Adjusting the pressure to reach a set density in Al2Ni5Pt (R-3m)

Using PBE in VASP, we determined the pressure required for the density of Al2Ni5Pt (R-3m) to equal 9.39 g/cm³ within 0.01 g/cm³. Runs are available at 0, 2, 4 and 6 GPa and at no other settings.

The search started at 0 GPa, where the value obtained was 9.29 g/cm³. The next setting, 2 GPa, was selected on physical grounds: the value so far was too low, and pressure raises the density. This run gave 9.39 g/cm³. With this value inside the tolerance, the search was concluded.